One at a time, 8 sheets that contain nitrogen are calculated with r2SCAN in the unnamed code until one gives an electron affinity of 4.196 eV within 0.100 eV.

Previously calculated values of the mean nearest-neighbour distance for all candidates are collected in the table that follows.

```
candidate,mean nearest-neighbour distance (Å)
Sn2BrN,2.37
GaN,1.84
Pb2BrN,2.45
AlN,1.79
GaAlN2,1.80
BN,1.44
GaAl3N4,1.80
Ga3AlN4,1.81
```

Among sheets that contain nitrogen, a larger mean nearest-neighbour distance has mostly gone with a larger electron affinity in earlier results. The choice of candidates follows this trend.

The first candidate, AlN, gives an electron affinity of 2.088 eV. Next is Sn2BrN, whose mean nearest-neighbour distance of 2.37 Å is larger. Its result is 4.678 eV. Since the value is too high, GaN is tried next, having a smaller mean nearest-neighbour distance of 1.84 Å. It yields 2.775 eV. Combining the completed calculations with the search criterion places the mean nearest-neighbour distance of the sought crystal between 1.84 Å and 2.37 Å. None of the untested candidates lies within this window. Among the crystals computed so far, Sn2BrN came closest, with 4.678 eV.